# Search over biaxial strain in the (010) plane for a target in-plane stress of CoNi7Si4Ge4 (Pm)

Which biaxial strain in the (010) plane gives CoNi7Si4Ge4 (Pm) an in-plane stress of -1.786 GPa, within 0.300 GPa? Runs with r2SCAN in VASP 6.6.1 settle it. Runs can be done only at -2, -1, +1 and +2 %.

A first calculation at +2 % yields 1.583 GPa. The value so far is too high. Since more stretching needs more tensile stress, the next setting is +1 %, which gives 0.780 GPa. A straight line through the last two runs reaches the target near -2.2 %. The nearest available setting is -2 %, which gives -3.974 GPa. A straight line through the last two results points to roughly -0.6 %. We take -1 %, the nearest setting available, and get -1.926 GPa. The result is close enough to -1.786 GPa, and the search ends here.